Finding a crystal with a chosen bulk modulus among crystals of space group Immm

Here we search among 15 crystals of space group Immm for a bulk modulus of 181.23 GPa. A result within 7.00 GPa counts as a match. We calculate the candidates one after another with MACE-MPA-0+D3(BJ) in MACE. The following table gives one value per candidate: its formation energy, as found in earlier calculations.

```json
[
  {"candidate": "Mg6SiSn2", "formation energy (eV/atom)": -0.1649},
  {"candidate": "Ba3SrO8", "formation energy (eV/atom)": -2.1360},
  {"candidate": "YSc2N3", "formation energy (eV/atom)": -1.9874},
  {"candidate": "Si2GeSnO8", "formation energy (eV/atom)": -2.3126},
  {"candidate": "SrCd2O3", "formation energy (eV/atom)": -1.7423},
  {"candidate": "Li2AgCl3", "formation energy (eV/atom)": -1.5255},
  {"candidate": "YIn4N5", "formation energy (eV/atom)": -0.2794},
  {"candidate": "Mg2SnSe3", "formation energy (eV/atom)": -0.9822},
  {"candidate": "LuTaO4", "formation energy (eV/atom)": -3.4484},
  {"candidate": "HfSi2SnO8", "formation energy (eV/atom)": -2.7378},
  {"candidate": "YSc2In2N5", "formation energy (eV/atom)": -1.1494},
  {"candidate": "SrCa2O3", "formation energy (eV/atom)": -2.9616},
  {"candidate": "SiSn3O8", "formation energy (eV/atom)": -2.0950},
  {"candidate": "Mg6SiGe2", "formation energy (eV/atom)": -0.2306},
  {"candidate": "BaSr4O5", "formation energy (eV/atom)": -2.9216}
]
```

When we choose among the candidates, a pattern from earlier results helps. In crystals of space group Immm, those with a higher formation energy mostly have a lower bulk modulus. To begin, we calculate Mg6SiSn2 and obtain a bulk modulus of 54.85 GPa. Since the value is too low, a crystal with a lower formation energy is chosen next. This is SiSn3O8, with -2.0950 eV/atom, and it gives 201.03 GPa. A linear estimate from the last two results suggests a formation energy of about -1.8336 eV/atom. Among the crystals still left, SrCd2O3 is nearest, at -1.7423 eV/atom. Its result is 96.21 GPa. If we draw a straight line through the last two results, it reaches the target at a formation energy of roughly -2.0284 eV/atom. The closest remaining candidate is YSc2N3 (-1.9874 eV/atom), which gives 184.96 GPa. That is within the tolerance, which means we have found the crystal we wanted.